Adjusting the biaxial strain in the (110) plane to obtain a given density in K2HF (P4/mmm)

To find the biaxial strain in the (110) plane for which the density of K2HF (P4/mmm) is 2.02 g/cm³ (within 0.01 g/cm³), I ran a series of PBEsol calculations in CP2K 2026.2. Only 0, +1, +2 and +3 % can be used as settings.

I started at +3 %, which gives 1.95 g/cm³. At this point the result was too low. It is known that stretching a crystal usually lowers its density, so the next run used +2 % and gave 1.98 g/cm³. A straight line through the last two runs reaches the target at about +0.7 %. The nearest available setting is +1 %, which gives 2.02 g/cm³. The value is within the tolerance, so the search was complete after three runs.